### A screen of crystals of three elements by transverse speed of sound

In this part we want to find which of 13 crystals of three elements has a transverse speed of sound of 1.516 km/s, within 0.100 km/s. The transverse speed of sound is calculated for one candidate at a time with PET-MAD-S 1.6 in UPET 0.3.1.

The table below lists the mean nearest-neighbour distance of each candidate, taken from earlier calculations.

```
candidate     structure  mean nearest-neighbour distance (Å)
In4TeS3            P2_1                               2.5810
LiZnSb     half-Heusler                               2.7416
PtIrSi2          P2_1/m                               2.4086
Cu4SbAs            P4mm                               2.5093
B4PN3             P-43m                               1.6729
Y5Al2N7            R-3m                               2.3295
TaAlC2             R-3m                               2.1771
Mg4SiGe          P4/mmm                               2.7450
Sr2CdPt             R3m                               3.0014
MgGeN2              R3m                               1.8732
ZrTiGe2            Amm2                               2.6591
RbSnAs           P6_3mc                               2.9656
K2PtF4           P4/mmm                               2.2075
```

For crystals of three elements, a larger mean nearest-neighbour distance usually goes along with a lower transverse speed of sound, based on earlier results. This helped us choose the next candidate. For Y5Al2N7, our first candidate, we get a transverse speed of sound of 4.195 km/s. Since this is too high, the next candidate should have a larger mean nearest-neighbour distance. We chose Mg4SiGe (2.7450 Å) and got 4.306 km/s. The result for Mg4SiGe is further from the target than before, which the rule of thumb did not predict. The mean nearest-neighbour distance is only part of the story, and the search goes on. We need a lower result, so we take Sr2CdPt, with a larger mean nearest-neighbour distance of 3.0014 Å. The calculation gives 1.460 km/s. This matches 1.516 km/s within the tolerance, so the search is over.